## Finding the wanted effective electron mass among crystals that contain zinc

Goal: among 9 crystals that contain zinc, one with an effective electron mass of 0.28 mₑ, within 0.01 mₑ. The effective electron mass is calculated per candidate with r2SCAN+D3(BJ) in GPAW. Structure relaxation was done separately, with r2SCAN, before these runs.

For each candidate the band gap is already known from previous calculations, as shown below.

```
candidate	band gap (eV)
Li6ZnS4 (P6_3mc)	3.5
K6ZnS4 (P6_3mc)	2.4
Na6ZnS4 (P6_3mc)	2.8
Zn2Al3InO8 (R-3m)	3.5
Zn2TeSe (P3m1)	1.0
ZnCd4HgTe6 (Pm)	0.9
K4ZnAsP (R3m)	1.2
ZnAlAsS (R3m)	1.8
CsZnAs3O6 (R3)	3.4
```

The search is guided by earlier results for crystals that contain zinc: where the band gap is larger, the effective electron mass is mostly larger too.

For K6ZnS4, the first candidate, the calculation gives 0.40 mₑ. Since the value is above the target, the next choice is K4ZnAsP, whose band gap is smaller at 1.2 eV. The result is 0.28 mₑ. This crystal is the one that was looked for, and the search ends.